Target minimum direct gap for Zn2TeS (P3m1): search over shear strain between [1-100] and [11-20]

At which shear strain between [1-100] and [11-20] does the minimum direct gap of Zn2TeS (P3m1) come to 0.493 eV, within 0.007 eV? Calculations with RPBE+D3 in VASP are used to answer this. Structural relaxation preceded these calculations and was carried out with PBE. Runs can be performed at 0, +1.12, +2.25 and +3.38 %, and at no other setting.

The search starts at 0 %, with a result of 0.515 eV. The first run used the extreme setting at one end of the available range, and its value was already too high. Only settings on one side of it could therefore bring the value down, and the next run used +1.12 %, which gave 0.478 eV. The search ends without a match. The settings 0 % and +1.12 % are adjacent, and their results bracket the target of 0.493 eV, yet both fall outside the tolerance. The closest result, 0.478 eV, belongs to +1.12 %. A straight line between the two results meets the target at approximately +0.7 %.